The question was which of 10 crystals of space group Cm that contain sulfur has a formation energy of -1.206 eV/atom, within 0.030 eV/atom. We calculated the formation energy for one candidate at a time with MACE-MPA-0+D3(BJ) in MACE 0.3.16.

Values of mean nearest-neighbour distance for all candidates were available from earlier calculations:

| candidate | mean nearest-neighbour distance (Å) |
|---|---|
| WMo2Se3S3 | 2.45 |
| WMo3Se4S4 | 2.45 |
| Hf4Se7S | 2.63 |
| Hg7Te5S2 | 2.70 |
| Al6Se5S | 2.41 |
| ScAl2InS6 | 2.36 |
| In6Te2Se3S | 2.66 |
| Ga6Se5S | 2.42 |
| In6Se5S | 2.63 |
| In3Sb3Te2SeS6 | 2.68 |

The choice followed earlier results for crystals of space group Cm that contain sulfur, in which a larger mean nearest-neighbour distance was mostly accompanied by a higher formation energy.

For WMo3Se4S4, the first candidate, the result was -0.815 eV/atom. The value was above the target. We moved to a smaller mean nearest-neighbour distance and took Al6Se5S (2.41 Å), which gave -0.704 eV/atom. Al6Se5S did not follow the rule of thumb: its result lay further from the target. The mean nearest-neighbour distance was not all that mattered, so we kept going. Since the result was too high, we chose ScAl2InS6, with a smaller mean nearest-neighbour distance (2.36 Å). Its result was -1.211 eV/atom. The result was within the tolerance, and the search ended with this crystal.